This section records a search among 14 crystals of space group P4/mmm that contain palladium for one with a density of states near the Fermi level of 0.94 states/eV per atom, with a tolerance of 0.05 states/eV per atom. Candidates are calculated one after another with PBEsol using VASP 6.6.1. The table below gives the volume per atom of each candidate, taken from earlier calculations.

| candidate | volume per atom (Å³) |
|---|---|
| AlAuPd6 | 14.67 |
| MnCoPd6 | 14.02 |
| ZnPd5Se | 15.25 |
| MnPd6Pt | 14.48 |
| In2Pd | 20.80 |
| Fe3Pd4Pt | 13.68 |
| TlPd5As | 16.13 |
| MnNi6Pd | 11.15 |
| FePd6Pt | 14.31 |
| FeNi5PdRe | 11.58 |
| CaPd5Se | 16.62 |
| Sr2MgPdO4 | 17.29 |
| AlNi6Pd | 11.20 |
| PdRu | 13.89 |

Previous work on crystals of space group P4/mmm that contain palladium shows that a larger volume per atom usually goes with a lower density of states near the Fermi level. Within crystals of space group P4/mmm that contain palladium, this serves as a guide when choosing which candidate to calculate.

For Sr2MgPdO4, the first candidate, the density of states near the Fermi level comes out at 0.43 states/eV per atom. This is too low, so the next candidate has a smaller volume per atom: AlAuPd6, with 14.67 Å³. It gives 0.92 states/eV per atom. Being within the tolerance, this crystal satisfies the search, and no further candidates are examined.